# Which of the crystals that contain aluminium has the wanted band gap?

The task is to find, among 13 crystals that contain aluminium, a crystal whose band gap is 2.9 eV, to within 0.1 eV. Each candidate is calculated in turn with r2SCAN in VASP. Before these calculations, the structures had been relaxed with another method, rVV10. The table below gives the known mean atomic mass of each candidate.

| candidate | mean atomic mass (u) |
|---|---|
| AlGa2B2N5 (Imm2) | 25.8 |
| AlN (P-6m2) | 20.5 |
| AlGaSbN (R3m) | 58.1 |
| AlGaB2Sb4 (Pmm2) | 75.7 |
| AlBN2 (Amm2) | 16.5 |
| AlGa2N3 (Fmm2) | 34.7 |
| AlB5N6 (P-62m) | 13.8 |
| AlInAs2 (P-3m1) | 72.9 |
| AlGaB2As4 (Pmm2) | 52.3 |
| AlGaB2N4 (Pmm2) | 21.8 |
| Al5BN6 (P-62m) | 19.1 |
| AlGa4InN6 (Cmm2) | 42.1 |
| AlGaB2P4 (Pmm2) | 30.3 |

Since earlier results for crystals that contain aluminium show that a higher mean atomic mass mostly goes with a smaller band gap, we can use the mean atomic mass to guide the choice. The search starts with AlInAs2, which gives 0.0 eV. That is too low, so the next candidate should have a lower mean atomic mass: AlGaB2P4, at 30.3 u. It gives 1.4 eV. Below the target: a lower mean atomic mass is needed, and AlB5N6, at 13.8 u, gives 4.4 eV. A straight line through the last two results puts the target at a mean atomic mass of about 22.1 u. Of the remaining candidates, AlGaB2N4 comes nearest, with 21.8 u, and gives 2.9 eV. With this result the search ends: this crystal is the one that was looked for.